### Finding the biaxial strain in the (0001) plane that gives LaYCl6 (P-6) a desired volume per atom

The aim here is to find the biaxial strain in the (0001) plane at which LaYCl6 (P-6) has a volume per atom of 24.766 Å³ to within 0.040 Å³. We address this with PBEsol in GPAW 26.7.0. Runs are available at 0, +1, +2 and +3 % and at no other settings.

Beginning at 0 %, we find 24.256 Å³.

The value so far is too low. Since stretching a crystal usually gives it more volume, the next run moved to +2 %, which gave 24.764 Å³. This is within the tolerance of the target value, so the search ends here after two runs.